The target is an ionisation energy of 4.52 eV for Sn2TeS (single layer), within 0.02 eV. The setting to vary is biaxial strain in its plane. Each run uses LAK in VASP. The settings at which a calculation may be performed are restricted to 0, +1, +2 and +4 %.

At 0 %, the first run yields 4.12 eV. The first value was too low. It came from a setting at the end of the range. Every other setting lies on the same side. We try +2 % and get 4.33 eV. The last two runs give a straight line. That line hits the target at roughly +3.8 %. So the next run is at +4 %. It yields 4.53 eV. The target is met within the tolerance. That ends the search after three runs.

The table below lists every run. The runs appear in the order in which they were made.

```json
[
  {"strain (%)": 0, "ionisation energy (eV)": 4.12},
  {"strain (%)": 2, "ionisation energy (eV)": 4.33},
  {"strain (%)": 4, "ionisation energy (eV)": 4.53}
]
```